Finding among films that contain cadmium a crystal with a given electron affinity

Which of 13 films that contain cadmium has an electron affinity of 4.284 eV, within 0.080 eV? The electron affinity is calculated for one candidate at a time with r2SCAN in VASP 6.6.1. The crystal structures used here were relaxed beforehand with PBEsol.

The following table gives the band gap of the candidates, as obtained in earlier calculations.

| candidate | crystal structure | film | band gap (eV) |
|---|---|---|---|
| Cd5SeS4(11-20) | R3m | 4.2 Å | 2.446 |
| Mg2Cd3O5(110) | – | 9 Å, Mg at the surface | 1.329 |
| Na2CdSnS4(001) | I-42m | 16.4 Å | 0.933 |
| Cd2PI(11-20) | R3m | 4.3 Å | 2.604 |
| ZnCdO2(11-20) | – | 8 Å, Cd at the surface | 1.099 |
| Li2CdSiO4(100) | C2/m | 14.4 Å | 2.296 |
| CdGeP2(110) | I-42d | 8.1 Å | 1.034 |
| CaCdTe2(110) | – | 9 Å, Cd at the surface | 0.401 |
| MgCd3Te2S2(11-20) | R3m | 10.8 Å | 1.747 |
| MgCd3Ge4N8(010) | – | 14 Å, Mg at the surface | 1.477 |
| ZnCd2Te2S(11-20) | P3m1 | 8.6 Å | 1.939 |
| Zn2Cd2TeS3(11-20) | – | 8 Å, Te at the surface | 2.667 |
| Zn3CdO4(11-20) | P3m1 | 4.9 Å | 1.686 |

Previous results for films that contain cadmium point to a common trend, in which candidates with a larger band gap mostly have a smaller electron affinity. This trend is used to pick the next candidate.

For the first candidate, Zn2Cd2TeS3(11-20), the calculation gives 3.423 eV.

Since the value is too low, a candidate with a smaller band gap is chosen next. This is ZnCd2Te2S(11-20), whose band gap is 1.939 eV, and its result is 3.702 eV.

The last two results, joined by a straight line, meet the target at a band gap of about 0.420 eV. Of the remaining crystals, CaCdTe2(110) (0.401 eV) is closest. It gives 5.172 eV.

From the last two points, a straight line predicts a band gap of roughly 1.330 eV. The nearest remaining crystal is Mg2Cd3O5(110), with 1.329 eV. It yields 4.282 eV.

That meets the target of 4.284 eV within the tolerance, and the search stops after four runs.